The mean nearest-neighbour distance of YAuS2 (P3m1) as a function of the share of S replaced by Se

We seek the share of S replaced by Se at which YAuS2 (P3m1) has a mean nearest-neighbour distance of 2.599 Å. A deviation of 0.006 Å is accepted. The mean nearest-neighbour distance is calculated with PBE, using the unnamed plane-wave code. Calculations are available only at the following settings: 0, 16.7, 66.7, 83.3 and 100 %.

The first run, at 0 %, gives 2.583 Å. The value from the first run is too low. That run used the outermost setting, so nothing lies further in that direction. We therefore turn to 16.7 %, and obtain 2.599 Å. This is within the tolerance. No further run is needed.